# Picking out one of the crystals of space group I-4m2 by its density

Using UPET with PET-MAD-S 1.6, I went through 13 crystals of space group I-4m2 one at a time to find one with a density of 5.66 g/cm³, within 0.10 g/cm³.

Here is the known mean atomic mass for every candidate:

```
candidate,mean atomic mass (u)
AlIn2P3,58.3
LuScAs2O8,41.5
Al2GaSbAs2,65.9
MgPb4Te3Se2,139.4
SiSn,73.4
Hg3SeS2,124.1
MgScS2I,52.1
Ga2InB2As5,65.0
MgHg2SeS2,94.8
CsAlF4,39.3
TiSiO4,23.3
YInMoGeS8,52.4
Al3Ga5N8,33.9
```

For crystals of space group I-4m2, previous results show the density is mostly higher where the mean atomic mass is higher. We use this to pick the next candidate.

Starting with Hg3SeS2, the calculated density is 7.54 g/cm³. Too high. Going to a lower mean atomic mass, I picked SiSn (73.4 u), which gives 5.59 g/cm³. That matches the target of 5.66 g/cm³, and the search is done after two runs.